**Screening crystals of two elements for a target volume per atom**

Among 10 crystals of two elements, one with a volume per atom of 21.61 Å³, within 1.00 Å³, is sought. Calculations with PBE in VASP 6.6.1 are run one candidate at a time. For each candidate, the known mean atomic mass is shown in the table.

| candidate | structure | mean atomic mass (u) |
|---|---|---|
| NaSe3 | R-3m | 65.0 |
| MoH2 | P6/mmm | 32.7 |
| CuO2 | fluorite | 31.8 |
| Ba2Mg | P6/mmm | 99.7 |
| Ba2C | P6mm | 95.6 |
| Mg8O7 | Imm2 | 20.4 |
| Ti2C5 | C2/m | 22.3 |
| LaB6 | R-3m | 29.1 |
| Bi3O | P1 | 160.7 |
| Bi6Te | P-3m1 | 197.4 |

Earlier results for crystals of two elements show a trend. Those with a higher mean atomic mass mostly have a larger volume per atom. We use this to guide the choice. We start with Ba2C, which gives 33.13 Å³. This is too high, so the next candidate has a lower mean atomic mass: MoH2, with 32.7 u. It gives 6.89 Å³. A linear estimate from the last two results gives a mean atomic mass of about 68.0 u. The closest remaining candidate is NaSe3, at 65.0 u. It gives 24.61 Å³. The screening stops here with no hit. By the guiding rule and the data so far, the mean atomic mass of the wanted crystal should lie between 32.7 u and 65.0 u. Among the untried candidates, none has a mean atomic mass in this window. The closest value came from NaSe3: 24.61 Å³.